We looked for a crystal with a work function of 4.360 eV, give or take 0.050 eV, among 11 films with (0001) faces. Candidates were calculated one by one with r2SCAN in VASP.

Here is the mean nearest-neighbour distance for each candidate, taken from earlier calculations.

```
candidate    crystal structure    film  mean nearest-neighbour distance (Å)
HfTi3(0001)           P6_3/mmc   9.3 Å                                2.788
Ti3N2(0001)               R-3c   7.2 Å                                1.982
Ga(0001)                  R-3m  12.3 Å                                2.617
CrSi2(0001)             P6_222   6.3 Å                                2.401
Ir3W(0001)            P6_3/mmc  11.0 Å                                2.645
Ti(0001)                   hcp  16.2 Å                                2.790
Sb(0001)                  R-3m  11.0 Å                                2.929
TiNi3(0001)           P6_3/mmc  14.4 Å                                2.464
TaGe2(0001)             P6_222   6.7 Å                                2.626
BaPb3(0001)               R-3m  22.9 Å                                3.372
In(0001)                   hcp  10.5 Å                                3.241
```

Since earlier results for films with (0001) faces show a larger mean nearest-neighbour distance mostly going with a smaller work function, the search follows that pattern when choosing candidates. Starting with TiNi3(0001), we get 5.072 eV. Too high. We move to a larger mean nearest-neighbour distance and try Sb(0001) (2.929 Å), which gives 4.369 eV. So this is the crystal we were looking for.